**A screen of crystals of space group P4mm for a chosen Young's modulus**

This search covered 14 crystals of space group P4mm and sought a Young's modulus of 108.63 GPa, within 10.00 GPa. Each candidate was calculated individually with PBE using the unnamed code.

Prior calculations supplied the volume per atom for the candidates, which is tabulated as follows.

| candidate | volume per atom (Å³) |
|---|---|
| LaB5C | 9.80 |
| La2AsClF2 | 20.72 |
| CuBiO2 | 15.14 |
| Hf2Si2PI | 20.04 |
| Hf2Si2PCl | 17.21 |
| Nb2CrWN2 | 11.91 |
| LiZnFe2As2 | 14.35 |
| HfTiPb2O6 | 14.04 |
| ZrNbCN | 11.80 |
| La2SbBrF2 | 23.28 |
| TaNbP2O10 | 12.45 |
| HfTi2Pb3O9 | 14.30 |
| ZrTiPb2O6 | 14.33 |
| Sr2SnBiP2 | 30.01 |

Candidates were chosen according to earlier findings for crystals of space group P4mm, in which a larger volume per atom mostly accompanied a lower Young's modulus.

1. First, 396.36 GPa was obtained for ZrNbCN.
2. To lower the result, we selected La2SbBrF2, whose volume per atom of 23.28 Å³ was larger, and obtained 51.41 GPa.
3. A linear estimate based on the last two results gave a volume per atom of about 21.38 Å³. The candidate La2AsClF2, with 20.72 Å³, was closest and resulted in 73.56 GPa.
4. A linear estimate from the last two results indicated a volume per atom of about 16.67 Å³. The nearest remaining candidate, Hf2Si2PCl (17.21 Å³), yielded 188.22 GPa.
5. The last two results, joined by a straight line, pointed to a volume per atom of about 19.65 Å³. Among those left, Hf2Si2PI was closest at 20.04 Å³, and it gave 105.24 GPa.

This value fell within the tolerance, so the crystal was accepted and the search was concluded.